The question was which of 9 crystals of space group P3m1 had a minimum optical phonon frequency of 148.4 cm⁻¹, within 3.0 cm⁻¹. I calculated the minimum optical phonon frequency for one candidate at a time with PBE in GPAW.

Values of volume per atom for all candidates were available from earlier calculations, as follows:

| candidate | volume per atom (Å³) |
|---|---|
| Mg2ZnAsP | 19.52 |
| Al2CS | 15.79 |
| Hg4TeSeS2 | 30.34 |
| Zn4TeSeS2 | 23.18 |
| Zn2CdTeSe2 | 27.45 |
| Cd4TeSeS2 | 29.15 |
| Al3P2N | 17.25 |
| Zn2HgTe2S | 28.44 |
| Al3CuPt | 15.85 |

Earlier results for crystals of space group P3m1 showed that those with a larger volume per atom mostly had a lower minimum optical phonon frequency, so I used that to guide the choice.

The first candidate was Al3CuPt, and its minimum optical phonon frequency came out as 108.0 cm⁻¹. That was too low, so I took a crystal with a smaller volume per atom next: Al2CS, with a volume per atom of 15.79 Å³. It gave 147.8 cm⁻¹. After two runs, Al2CS gave 147.8 cm⁻¹, which was within tolerance.